Suppose we want the mean nearest-neighbour distance of LiBiO2 (P4mm) to be 2.037 Å, give or take 0.001 Å. What biaxial strain in the (100) plane is needed? Calculations with r2SCAN+D4, using VASP 6.6.1, will tell us. You cannot pick any setting you like, though. A run can be carried out at 0, +1.5, +3 and +4.5 % only.

The first run, at +3 %, gives 2.034 Å. Too low, then. One run alone does not show the direction, so we also run at +4.5 %, which gives 2.033 Å.

The last step went the wrong way, so we try +1.5 %, on the other side. It gives 2.037 Å. This lies within the tolerance, so the search is finished after three runs.